This section seeks the thickness of a film with (100) faces at which Nb2CN (Imm2) attains a mean nearest-neighbour distance of 2.1400 Å, to within 0.0020 Å, using PBE as implemented in the unnamed code. Calculations are available only at 4.5, 6, 7.5 and 9 Å, so the answer can be given only in terms of these settings.

The first run, at 9 Å, gives 2.1522 Å. With the first run at one end of the range producing a value that was too high, only settings lying on one side were left to examine. Of these, 6 Å came next, and the result was 2.1149 Å. The results at 6 Å and 9 Å bracket the target, and the next run accordingly uses 7.5 Å, which lies between them. It yields 2.1413 Å. No further calculation is required, as this result already lies within the tolerance.